To find which of 15 crystals of three elements reaches an effective hole mass of 1.815 mₑ within 0.060 mₑ, the effective hole mass is calculated for one candidate after another with PBE+D3(BJ) in the unnamed plane-wave code. From earlier calculations, the band gap values are as follows.

```
candidate        band gap (eV)
MgSn3O4 (Cm)               1.2
MoTeS (R3m)                0.4
WMoS4 (P-6m2)              0.8
Al2SbAs (P3m1)             0.4
GaInSe2 (R3m)              0.3
Al8Se7S (Cm)               1.2
Lu2SeS2 (P-3m1)            1.5
Au2BrF (I4_1md)            0.8
AgBiO2 (R-3m)              0.9
Cs5RbO6 (Imm2)             1.8
LuYCl6 (C2)                4.6
MnPbI4 (R-3m)              1.3
MgSn3O4 (Pmm2)             0.5
In4Se3S (Pm)               0.4
AgSbCl4 (P3m1)             1.3
```

Trend from earlier results, limited to crystals of three elements: larger band gap, mostly larger effective hole mass. Candidates are picked accordingly.

1. First calculated: WMoS4, at 0.675 mₑ.
2. Since the value is below the target, a candidate with a larger band gap follows: Cs5RbO6, at 1.8 eV. Result: 1.839 mₑ.

This is the crystal sought, and the search ends.